Locating the strain along [001] under uniaxial stress at which HfTi2 (C2/m) reaches a set transverse strain

For HfTi2 (C2/m), we look for the strain along [001] under uniaxial stress at which the transverse strain equals −0.7 % to within 0.1 %. Each run uses PET-OMat-S in UPET. Calculations can be done at -2.4, -1.2, +1.2 and +2.4 % only, which sets the resolution of the answer.

The first run, at −2.4 %, gives 0.8 %.

The value so far is too high. Since a crystal that is stretched in one direction usually shrinks across it, the next run moves to +1.2 %. It gives −0.4 %.

A straight line through the last two runs reaches the target at about +2.1 %. The nearest available setting is +2.4 %, which gives −0.7 %.

With this, the target is met and the search is complete.